This search looks for the pressure giving MgZn2SeS2 (P3m1) a change in volume per atom of -3.00 %, with a tolerance of 0.20 %. Each run is a PBE calculation in GPAW. The set-up allows 1, 2, 3 and 4 GPa only, so any answer has to come from one of these.

A first calculation at 1 GPa comes out at -1.60 %. Value too high on the first run, at the limit of the range. With only one side left to try, 2 GPa is the obvious next step. It returns -3.06 %. Inside the tolerance, so no further runs are needed. Two runs in all.